## Tuning the Fermi velocity of TaSe2 (R-3m) through the biaxial strain in the (0001) plane

To find the biaxial strain in the (0001) plane at which TaSe2 (R-3m) attains a Fermi velocity of 5.28 ×10⁵ m/s, within 0.04 ×10⁵ m/s, we performed a series of r2SCAN+rVV10 calculations with VASP 6.6.1. The crystal structures used in these calculations had been relaxed beforehand with r2SCAN+D3(BJ). Since runs are possible only at -1.6, -0.8, 0, +0.8 and +1.6 %, the answer is restricted to these values.

Starting at -1.6 %, we obtain 5.44 ×10⁵ m/s. With the first run at the edge of the range giving too high a value, the search could continue in one direction only, and the run at 0 % then gave 5.06 ×10⁵ m/s. A straight line through the last two results reaches the target at about -0.93 %. The nearest available setting is -0.8 %, which gives 5.26 ×10⁵ m/s. This value lies within the tolerance, so the search was complete after three runs.